## Search over strain along [100] under uniaxial stress for a target band gap of In2SeS (Pm)

Wanted is the strain along [100] under uniaxial stress at which the band gap of In2SeS (Pm) comes to 0.572 eV, give or take 0.008 eV. The answer comes from calculations with PBE+D3(BJ) in GPAW. Runs are possible only at -3, -2, -1 and 0 %.

At 0 %, the first calculation gives 0.515 eV. The first run used a setting at one end of the range. Its value was too low. Only settings on one side remain. The next run uses -2 %. It gives 0.630 eV.

A linear estimate from the last two runs puts the target at about -1.0 %. The closest setting on offer is -1 %. It gives 0.576 eV. The result is close enough to the target. No further runs are needed.